Goal: a substitution energy of 1.5 eV, within 0.1 eV, among 12 tantalum-doped crystals. Candidates are run singly with PBEsol in VASP 6.6.1.

Earlier calculations provide the following changes in volume per atom for the candidates.

| candidate | crystal structure | defect | change in volume (%) |
|---|---|---|---|
| Sr2ZrTiO6 | I4/m | Ta-doped, cell of 40 atoms | -0.615 |
| NbWC | P3m1 | Ta-doped, cell of 27 atoms | 0.526 |
| BaSrZrTiO6 | F-43m | Ta-doped, cell of 40 atoms | 1.296 |
| Zr3HfS8 | Pm | Ta-doped, cell of 24 atoms | -1.893 |
| TiNbSi4 | Amm2 | Ta-doped, cell of 30 atoms | 0.707 |
| ScAl | CsCl type | Ta-doped, cell of 32 atoms | -1.054 |
| HfTi3O8 | Immm | Ta-doped, cell of 36 atoms | 1.305 |
| Ba2ZrTiO6 | P4mm | Ta-doped, cell of 40 atoms | 0.401 |
| CaN2 | I4/mmm | Ta-doped, cell of 24 atoms | -0.162 |
| Ti | fcc | Ta-doped, cell of 27 atoms | 0.295 |
| NbW2CN2 | P-6m2 | Ta-doped, −2.4% biaxial strain in the (0001) plane, cell of 24 atoms | 0.007 |
| Zr3GeO8 | I-42m | Ta-doped, cell of 24 atoms | -0.643 |

For tantalum-doped crystals, earlier results link a larger change in volume per atom to a lower substitution energy in most cases. This trend guides which candidate comes next. Candidate one, Ta-doped BaSrZrTiO6, yields 0.8 eV. The result is below target. Next is Ta-doped TiNbSi4, with a smaller change in volume per atom of 0.707 %, giving 1.0 eV. A straight-line estimate gives a change in volume per atom of about -0.766 %. Of the remaining candidates, Ta-doped Zr3GeO8 at -0.643 % is nearest. Result: 3.3 eV. From a straight line through the last two points, the target lies at a change in volume per atom of roughly 0.414 %. Ta-doped Ba2ZrTiO6, with 0.401 %, comes closest and gives 0.9 eV. Linear estimate: change in volume per atom near 0.140 %. The nearest remaining candidate, Ta-doped NbW2CN2 at 0.007 %, gives -1.5 eV. Ta-doped NbW2CN2 does not follow the rule of thumb. Its result moved away from the target, so change in volume per atom alone does not decide. To raise the value, Ta-doped Sr2ZrTiO6 (change in volume per atom -0.615 %, so smaller) is tried: 1.5 eV. This is close enough to 1.5 eV. The crystal sought has been found after six runs.